# Selecting from crystals of space group P2/m that contain selenium by density

Using vdW-DF-cx in SIESTA, candidates from 10 crystals of space group P2/m that contain selenium are calculated one after another to find a density of 7.4 g/cm³, within 0.1 g/cm³.

Known in advance, the mean atomic mass of the candidates is shown below.

<table>
<tr><th>candidate</th><th>mean atomic mass (u)</th></tr>
<tr><td>VPtSe4</td><td>93.7</td></tr>
<tr><td>WSnSe4</td><td>103.1</td></tr>
<tr><td>Cd8SeS7</td><td>75.2</td></tr>
<tr><td>PdWSe4</td><td>101.0</td></tr>
<tr><td>HfPtSe4</td><td>114.9</td></tr>
<tr><td>ZrTiSn2Se8</td><td>84.0</td></tr>
<tr><td>HfTeSe</td><td>128.4</td></tr>
<tr><td>WPbSe4</td><td>117.8</td></tr>
<tr><td>PtWSe4</td><td>115.8</td></tr>
<tr><td>TaPtSe4</td><td>115.3</td></tr>
</table>

Among crystals of space group P2/m that contain selenium, a higher mean atomic mass has mostly gone with a higher density in earlier results. The choice of candidates follows this trend. The search opens with PtWSe4, which gives 8.9 g/cm³. This is too high, so a crystal with a lower mean atomic mass is next: VPtSe4, with 93.7 u. It gives 7.4 g/cm³. This crystal is the one the search was looking for, found after two runs.